Aim: to find which of 13 crystals that contain strontium has a mean nearest-neighbour distance of 2.1729 Å, within 0.0300 Å. The mean nearest-neighbour distance is calculated with vdW-DF-C09 in SIESTA 5.4.2, one candidate at a time. Known mean atomic mass of the candidates:

| candidate | structure | mean atomic mass (u) |
|---|---|---|
| Sr2Fe2S2OF2 | I4/mmm | 45 |
| SrCu2O2 | I4_1/amd | 49 |
| SrHfPt2 | Amm2 | 164 |
| Sr2Ca2GeSn | Pmn2_1 | 74 |
| Sr3Li4PbN4 | I-42m | 46 |
| SrGaSn | P6_3/mmc | 92 |
| SrHgO2 | R-3m | 80 |
| Sr2PbO4 | I4/mmm | 64 |
| Sr2NbPbO6 | P4/mmm | 57 |
| BaSrCl2F2 | R-3m | 56 |
| Sr2MgWSe6 | I4/m | 86 |
| SrNb2SnO6 | P4/mmm | 49 |
| Ba2SrHf3O9 | Cmmm | 69 |

Among crystals that contain strontium, earlier calculations indicate that a higher mean atomic mass usually goes with a larger mean nearest-neighbour distance, and the search is guided accordingly.

The first candidate is Sr2MgWSe6, and its mean nearest-neighbour distance comes out at 2.6504 Å.

Too high. Moving to a lower mean atomic mass, the search takes Sr3Li4PbN4, whose mean atomic mass is 46 u, and obtains 2.1755 Å.

This crystal meets the target of 2.1729 Å, which concludes the search after two runs.